Finding the pressure for a set lattice parameter a in TiSnPb2O6 (Fm-3m)

At which pressure does the lattice parameter a of TiSnPb2O6 (Fm-3m) come to 7.940 Å, within 0.004 Å? Calculations with r2SCAN in the unnamed plane-wave code answer this. Only the settings 0, 1.5, 3, 4.5 and 6 GPa are available for this search.

A first run at 0 GPa returns 8.011 Å.

The current value is too high. It is known that pressure usually shortens the lattice parameters. This points the search to 3 GPa, and the run there gives 7.968 Å.

A straight line through the last two runs reaches the target at about 5.0 GPa. The nearest available setting is 4.5 GPa, and it gives 7.948 Å.

The last step moved the right way but not far enough, so the next run goes further, to 6 GPa. It gives 7.929 Å.

Between the neighbouring settings 4.5 GPa and 6 GPa the result passes 7.940 Å, yet neither setting reaches the tolerance. The search reports 4.5 GPa as the closest, with 7.948 Å, and estimates from a straight line that the target lies at about 5.1 GPa.